Using the unnamed code with PBE, the effective electron mass is calculated for one of 15 crystals that contain selenium after another, until one comes within 0.02 mₑ of 0.36 mₑ.

Earlier calculations already give the band gap for every candidate, as listed here.

```
candidate      structure  band gap (eV)
Mg6ZnSe7            R-3m            1.0
Na3SbSe3S            R3m            1.1
HfSeO5              Pnma            2.8
Hf4SeS7              R3m            0.6
Ba2ZnCdSe2O2          Pm            0.5
Zn6TeSe5            P3m1            0.4
NaLiSb2Se4        P2_1/m            0.3
Zn4Cd4TeSe3S4         Pm            0.4
Mg5HgSe2S4            Cm            1.6
KNaH2SeS              Pm            2.5
Zn3Be2Te3Se2         R3m            0.8
Zn3Cd2Te3Se2          Cm            0.6
GeSn2Te2Se          P3m1            0.4
Cd3TeSeS              Cm            0.5
Cd2PbSe2S          I-4m2            1.1
```

Earlier results for crystals that contain selenium show that those with a larger band gap mostly have a larger effective electron mass, which helps guide the choice. First up is Zn3Be2Te3Se2, with a result of 0.13 mₑ. Too low. Moving to a larger band gap, the next choice is Mg5HgSe2S4 (1.6 eV), which yields 0.22 mₑ. A linear estimate from the last two results points to a band gap of about 2.8 eV. HfSeO5, at 2.8 eV, is the nearest of those left, and its result is 0.64 mₑ. That is above the target. Next comes KNaH2SeS, with a smaller band gap of 2.5 eV, and it gives 0.37 mₑ. That is close enough to 0.36 mₑ, which makes this the crystal the search was after.